# On the share of Ti replaced by V required for a chosen volume per atom in TiC (rock salt)

The aim is to find the share of Ti replaced by V that brings the volume per atom of TiC (rock salt) to 9.54 Å³ with a tolerance of 0.10 Å³. Calculations are carried out at the PET-MAD-S 1.6 level in UPET 0.3.1. Runs are available exclusively at 0, 33.3, 66.7 and 100 %, and no intermediate settings were examined.

An initial run at 66.7 % yields 9.31 Å³. The value so far is below the target. To establish the direction of change, a second run is made at 0 %, returning 10.25 Å³. The results at 0 % and 66.7 % bracket the target. A run at 33.3 %, lying between the two, returns 9.82 Å³. The search terminates without success. The settings 33.3 % and 66.7 %, which are neighbours in the available range, bracket 9.54 Å³ without either meeting the tolerance. Of these, 66.7 % comes closest, with 9.31 Å³, and linear interpolation suggests approximately 52 %.